Calculations with PBEsol in Quantum ESPRESSO 7.5 were used to find the pressure giving BeSe (zinc blende) a Young's modulus of 155.06 GPa, within 2.00 GPa. Only the settings 0, 5, 10 and 20 GPa were available for the runs.

The first run, at 0 GPa, gave 131.85 GPa. After the first run at an extreme setting gave a value that was too low, the search was limited to settings on one side. The result for 5 GPa was 144.39 GPa.

A linear estimate from the last two runs put the target at about 9.3 GPa. The run was made at 10 GPa, the nearest available, and gave 154.11 GPa. With this the target was reached within the tolerance. The search took three runs in total.